**Search over strain along [110] under uniaxial stress for a wanted uniaxial stress of CuI (P4/nmm)**

The question was at which strain along [110] under uniaxial stress the uniaxial stress of CuI (P4/nmm) reaches 0.06 GPa, within 0.01 GPa. It was answered by calculations with PBE+D3(BJ) in GPAW. The settings at which runs are possible are limited to -2, -1, +1 and +2 %.

The first run, at −1 %, gave −0.03 GPa. Because the result so far was too low and more stretching needs more tensile stress, +2 % was chosen next. It gave 0.05 GPa. The target is met at +2 %, where 0.05 GPa was obtained. Two runs were needed in all.